## Matching a wanted longitudinal speed of sound within crystals of space group Imm2

Which of 14 crystals of space group Imm2 has a longitudinal speed of sound of 4.7 km/s, within 0.2 km/s? We calculate the longitudinal speed of sound one candidate at a time with MACE-MPA-0 in MACE. Values of the mean nearest-neighbour distance from earlier calculations are available for all candidates and appear in the table that follows.

```
candidate   mean nearest-neighbour distance (Å)
ZrTiCrN3                                  2.090
TiNbP2                                    2.492
ZrSi4Ge4C                                 2.277
MnCrS2                                    2.492
CaRu2PbO6                                 2.096
Al3B2Sb4As                                2.428
B3SbAsP                                   2.072
NiCuRu                                    2.578
Mn2CdSe2S                                 2.511
In4BAsP4                                  2.459
MnCrSe2                                   2.668
MnCd4Te5                                  2.831
Hf2Nb3C2N3                                2.224
GaIn2Sb3                                  2.746
```

Earlier results for crystals of space group Imm2 show that those with a larger mean nearest-neighbour distance mostly have a lower longitudinal speed of sound, and this guided the choice of candidates. Starting with ZrSi4Ge4C, the calculated longitudinal speed of sound is 5.0 km/s. With the result too high, the search moves to In4BAsP4, whose mean nearest-neighbour distance of 2.459 Å is larger, and obtains 4.7 km/s. With 4.7 km/s, In4BAsP4 meets the target of 4.7 km/s, and the search ends after two runs.